**Selecting from crystals of three elements by minimum direct gap**

The question here is which of 10 crystals of three elements has a minimum direct gap of 1.0 eV, within 0.2 eV. The minimum direct gap is calculated for one candidate at a time with B3LYP in the unnamed plane-wave code. Structural relaxation was carried out earlier with PBE, and the relaxed structures served as input for these calculations. The table below gives the mean atomic mass of each candidate, which is available before the search begins.

| candidate | mean atomic mass (u) |
|---|---|
| Si6GeC7 (R3m) | 23.23 |
| InCuSe2 (I-42d) | 84.08 |
| Ga3InO6 (Cm) | 42.00 |
| CoCO3 (R-3c) | 23.79 |
| Lu2Si2O7 (C2/m) | 47.10 |
| GaCuSe2 (I-42d) | 72.80 |
| Al5AsP4 (R3m) | 33.37 |
| Y2Si2O7 (C2/m) | 31.45 |
| In5AsP4 (R3m) | 77.29 |
| AlCuSe2 (I-42d) | 62.12 |

Among crystals of three elements, earlier results show that those with a higher mean atomic mass mostly have a smaller minimum direct gap. This guides the choice of the next candidate.

For Al5AsP4, the first crystal calculated, the minimum direct gap is 3.6 eV. This is too high, so the next candidate should have a higher mean atomic mass. The choice is AlCuSe2, whose mean atomic mass is 62.12 u, and it gives 2.4 eV. Since the result lies above the target, a crystal with a higher mean atomic mass is taken next: In5AsP4, at 77.29 u, which gives 1.0 eV. The target is met by In5AsP4, with 1.0 eV, and the workflow finishes after three runs.